## Finding the biaxial strain in the (100) plane at which Sr2MnFeO6 (P4/mmm) reaches a target maximum atomic spin moment

Here the task is to tune the biaxial strain in the (100) plane until the maximum atomic spin moment of Sr2MnFeO6 (P4/mmm) is 2.852 μB, within 0.007 μB. The runs are done with PBEsol in VASP 6.6.1. In this exercise, calculations are limited to -1.6, -0.8, 0, +0.8 and +1.6 %.

The calculation at 0 % comes out at 2.822 μB. The result is too low, but a single run cannot tell us which way to move. A second run at −1.6 % gives 2.740 μB. From a straight line through the last two points, the target should lie near +0.59 %. The closest setting we can use is +0.8 %, and there the result is 2.856 μB. This is within the tolerance, so the search ends here.